You want to know which of 10 crystals that contain gallium comes to a mean nearest-neighbour distance of 2.45 Å, give or take 0.02 Å. I work through them one at a time with PET-MAD-S 1.6 in UPET. Each candidate's mean atomic mass, already known beforehand, is in the table below.

```json
[
  {"candidate": "AlGaIn2As4", "structure": "P-4m2", "mean atomic mass (u)": 78},
  {"candidate": "AlGa3Bi4", "structure": "P-43m", "mean atomic mass (u)": 134},
  {"candidate": "AlGa2InSb3As", "structure": "Pm", "mean atomic mass (u)": 90},
  {"candidate": "Be3GaBi2P", "structure": "P-6m2", "mean atomic mass (u)": 78},
  {"candidate": "GaIn3P4", "structure": "Pmm2", "mean atomic mass (u)": 67},
  {"candidate": "Ga3As2P", "structure": "P6_3mc", "mean atomic mass (u)": 65},
  {"candidate": "Sc4GaN5", "structure": "I4/m", "mean atomic mass (u)": 32},
  {"candidate": "ScGaInN3", "structure": "I4mm", "mean atomic mass (u)": 45},
  {"candidate": "Al3Ga2P5", "structure": "R3m", "mean atomic mass (u)": 38},
  {"candidate": "GaB4As2N3", "structure": "R3m", "mean atomic mass (u)": 30}
]
```

Earlier results for crystals that contain gallium show that those with a higher mean atomic mass mostly have a larger mean nearest-neighbour distance, and I use that to guide the choice.

My first calculation is for AlGaIn2As4 and gives 2.52 Å. That is too high, so I take a crystal with a lower mean atomic mass next: GaIn3P4, whose mean atomic mass is 67 u. It gives 2.46 Å. That is within the tolerance, so this is the crystal the search was for.